To establish the biaxial strain in the (001) plane that gives NiCu2Sn (Cmcm) a mean nearest-neighbour distance of 2.5865 Å (tolerance 0.0009 Å), a series of PBE calculations was performed with GPAW. Runs are available at -1, -0.5, 0, +0.5 and +1 % and at no other settings.

The search started at 0 %, where the value obtained was 2.5906 Å. It is known that stretching a crystal usually moves its atoms apart. With the current value too high, the search moved to −0.5 %, where the result was 2.5862 Å. With this value inside the tolerance, the search was concluded.